There are 12 crystals of three elements to choose from, and the goal is a c-axis phonon-limited resistivity at 300 K of 38.58 μΩ cm within 2.00 μΩ cm. Candidates are calculated in turn with PBEsol in the unnamed plane-wave code. The Fermi velocity of each candidate is already known from earlier calculations:

```json
[
  {"candidate": "Al2SbP", "structure": "R-3m", "mean Fermi velocity (×10⁵ m/s)": 8.8},
  {"candidate": "NbIrRu2", "structure": "P4/mmm", "mean Fermi velocity (×10⁵ m/s)": 4.8},
  {"candidate": "TaSiC2", "structure": "P3m1", "mean Fermi velocity (×10⁵ m/s)": 3.4},
  {"candidate": "NiCu2Ag", "structure": "I4/mmm", "mean Fermi velocity (×10⁵ m/s)": 5.7},
  {"candidate": "InCuPd2", "structure": "I4/mmm", "mean Fermi velocity (×10⁵ m/s)": 10.2},
  {"candidate": "AlWC2", "structure": "P-6m2", "mean Fermi velocity (×10⁵ m/s)": 7.9},
  {"candidate": "TaSiGe", "structure": "I4mm", "mean Fermi velocity (×10⁵ m/s)": 7.9},
  {"candidate": "HfTiN2", "structure": "R3m", "mean Fermi velocity (×10⁵ m/s)": 4.8},
  {"candidate": "VSiGe", "structure": "I4mm", "mean Fermi velocity (×10⁵ m/s)": 4.9},
  {"candidate": "Ta2AlC", "structure": "R3m", "mean Fermi velocity (×10⁵ m/s)": 5.6},
  {"candidate": "Hf2CO", "structure": "R-3m", "mean Fermi velocity (×10⁵ m/s)": 7.2},
  {"candidate": "HfWC2", "structure": "P-3m1", "mean Fermi velocity (×10⁵ m/s)": 3.9}
]
```

Earlier results for crystals of three elements show that those with a higher Fermi velocity mostly have a lower c-axis phonon-limited resistivity at 300 K. That guides the choice of the next candidate.

I started with TaSiC2 and got a c-axis phonon-limited resistivity at 300 K of 60.22 μΩ cm. The last result lies above the target. Going to a higher Fermi velocity, the choice is Ta2AlC with 5.6 ×10⁵ m/s, giving 56.58 μΩ cm. That is too high, so the next pick has a higher Fermi velocity: Hf2CO, with 7.2 ×10⁵ m/s. It gives 38.77 μΩ cm. The value is acceptably close to 38.58 μΩ cm, which makes this crystal the answer.